We want to find the pressure at which the volume per atom of ScInN2 (P4/mmm) comes to 12.24 Å³, to within 0.01 Å³, and use PBE calculations in VASP for this purpose. Runs exist for 0, 1.5, 3 and 4.5 GPa and for no other settings, so the question has to be answered on this grid.

At 0 GPa, the starting point, the result is 12.34 Å³. As pressure lowers the volume per atom, and the present value is too high, the search moves towards 1.5 GPa. With this setting we obtain 12.24 Å³. This is within the tolerance of the target, so the search ends here.